Which of 8 crystals that contain tantalum has a maximum zone-centre phonon frequency without LO shift of 714.6 cm⁻¹, within 10.0 cm⁻¹? The maximum zone-centre phonon frequency without LO shift is calculated with vdW-DF in SIESTA, one candidate at a time.

For each candidate, the table lists the mean nearest-neighbour distance obtained in earlier calculations.

| candidate | mean nearest-neighbour distance (Å) |
|---|---|
| HfTaC2 (P-4m2) | 2.130 |
| TaZnO3 (cubic perovskite) | 2.173 |
| TaAl (P4/mmm) | 2.855 |
| MgTaO3 (cubic perovskite) | 2.177 |
| Li2TaNbO6 (R-3) | 2.016 |
| TaN (WC type) | 2.256 |
| TaHgO3 (cubic perovskite) | 2.198 |
| TaCdO3 (cubic perovskite) | 2.193 |

For crystals that contain tantalum, earlier results suggest that a larger mean nearest-neighbour distance usually comes with a lower maximum zone-centre phonon frequency without LO shift, so the choice follows that trend.

1. For Li2TaNbO6, chosen first, the result is 850.6 cm⁻¹.
2. Since the value exceeds the target, we turn to a crystal with a larger mean nearest-neighbour distance, TaHgO3 (2.198 Å). Its result is 437.6 cm⁻¹.
3. From a linear estimate, the target corresponds to a mean nearest-neighbour distance of roughly 2.076 Å. We therefore calculate HfTaC2, whose mean nearest-neighbour distance of 2.130 Å is nearest to this, and obtain 713.1 cm⁻¹.

Its result lies within the tolerance, so this is the crystal that was looked for.